I looked for the biaxial strain in the (0001) plane at which YAlN2 (P3m1) has a band gap of 2.14 eV, within 0.01 eV. The runs used PBE in CP2K. The structures were relaxed with PBEsol before these calculations. The calculations can only be done at -2.4, -1.6, -0.8 and 0 %, so those are the values to pick from.

First I tried 0 %. The result was 2.03 eV.

My first run was at an end of the range. The value came out too low. That leaves settings on one side only, so I moved to -1.6 %. It gives 2.10 eV.

A straight line through the two latest results hits the target near -2.51 %. The nearest setting is -2.4 %, and there the result was 2.14 eV.

This lies within the tolerance of the target. The search took three runs.